### The Fermi velocity of La2CoNi (R3m) as the pressure is varied

Our question concerns La2CoNi (R3m): what pressure brings its Fermi velocity to 1.907 ×10⁵ m/s, give or take 0.009 ×10⁵ m/s? To find out, we run PBEsol calculations in FLEUR. The crystal structures used here had been relaxed beforehand with PBE. For this task, the runs have been set up at 0, 2, 4 and 6 GPa and at no other settings.

The first calculation, at 0 GPa, yields 2.084 ×10⁵ m/s. Since the first run already sat at an end of the range and came out too high, the search can only move the other way. 2 GPa gives 2.046 ×10⁵ m/s.

The direction was right, the distance too small. Going on to 6 GPa, we get 1.910 ×10⁵ m/s. This meets the target of 1.907 ×10⁵ m/s within the tolerance, and the search is complete.